We had 11 crystals of space group P-6m2 that contain tungsten and wanted one with a Debye temperature of 484.7 K, give or take 8.0 K. Each candidate took its own PET-OMat-S calculation in UPET, one after the other. What we knew going in was the mean atomic mass of each candidate, shown below.

\begin{tabular}{lr}
\hline
candidate & mean atomic mass (u) \\
\hline
HfW5N6 & 98.48 \\
TiCo6W & 73.16 \\
W5MoN6 & 91.60 \\
W3MoN4 & 87.94 \\
WMo3N4 & 65.96 \\
TiW2CN2 & 75.93 \\
Ir3Ru3W2 & 155.94 \\
TaNi6W & 89.62 \\
Zr3W2N5 & 71.14 \\
NbCo6W & 78.79 \\
WMoSb2 & 130.83 \\
\hline
\end{tabular}

Earlier results for crystals of space group P-6m2 that contain tungsten showed that those with a higher mean atomic mass mostly had a lower Debye temperature. We used that to guide the choice.

1. First up was Zr3W2N5. Its Debye temperature was 593.5 K.
2. Since the result was above the target, we moved to a higher mean atomic mass and took HfW5N6 (98.48 u), which gave 450.2 K.
3. From the last two results, a straight line gave about 91.90 u as the mean atomic mass to aim for. Among the remaining crystals W5MoN6 was closest, at 91.60 u, and it gave 463.5 K.
4. A straight line through the last two results put the target at a mean atomic mass of about 80.63 u. Of the crystals left, NbCo6W came nearest, with 78.79 u, and it gave 487.8 K.

That matched 484.7 K, which made this the crystal we had been after.